**A search over the strain along [100] under uniaxial stress for a desired density in Co2Pt3Rh (P4/mmm)**

For Co2Pt3Rh (P4/mmm), the strain along [100] under uniaxial stress is to be found at which the density equals 15.889 g/cm³ within 0.006 g/cm³. To this end, a series of calculations is performed in MACE with MACE-MPA-0. Runs were possible at -0.5, 0, +0.5 and +1 % only, and the discussion below is confined to these settings.

As a starting point, the calculation at 0 % gives 15.876 g/cm³.
At -0.5 %, the calculation gives 15.907 g/cm³. This setting was selected because the preceding value was too low and because stretching a crystal usually lowers its density.
It follows that none of the available settings satisfies the criterion. The target of 15.889 g/cm³ lies between the values obtained at -0.5 % and 0 %, two neighbouring settings, but each deviates by more than the tolerance. The smaller deviation belongs to 0 %, at 15.876 g/cm³. By linear interpolation, the target would be reached at approximately -0.21 %.